### A screen of point defects in crystals that contain selenium for a chosen maximum gap near the Fermi level

Among 9 point defects in crystals that contain selenium, we look for one whose maximum gap near the Fermi level comes to 1.5 eV, with a tolerance of 0.1 eV. We compute the maximum gap near the Fermi level candidate by candidate, using PBEsol in VASP.

The following table shows the change in volume per atom of the candidates, which earlier calculations provide.

```
candidate,crystal structure,defect,change in volume (%)
ZnCd3Se2S2,Pm,"8.33% In, +1.2% biaxial strain in the (001) plane",0.47
Mg2HgTe2Se,I-4m2,"Bi-doped, cell of 30 atoms",2.38
Zn6SeS5,P3m1,"As-doped, cell of 36 atoms",0.90
Pb6Te5Se,P-3m1,"Sb-doped, cell of 36 atoms",-0.52
Li2GePbSe4,I-4,"Sb-doped, cell of 32 atoms",-0.60
Ge2SnTe2Se,P3m1,"Sb-doped, cell of 24 atoms",-1.46
Cd4Te3Se,R3m,"Ag-doped, cell of 32 atoms",-0.89
BeCd3SeS3,R3m,"Cl-doped, cell of 32 atoms",0.80
Li2HfPbSe4,Pmm2,"Bi-doped, cell of 32 atoms",-1.02
```

For point defects in crystals that contain selenium, earlier results link a larger change in volume per atom to a larger maximum gap near the Fermi level in most cases, and this guides the choice.

1. For the first candidate, Cl-doped BeCd3SeS3, we obtain 1.3 eV.
2. With the result below the target, we turn to a larger change in volume per atom. The candidate As-doped Zn6SeS5 has a change in volume per atom of 0.90 % and gives 1.5 eV.

That is close enough to 1.5 eV, and the search ends with this crystal.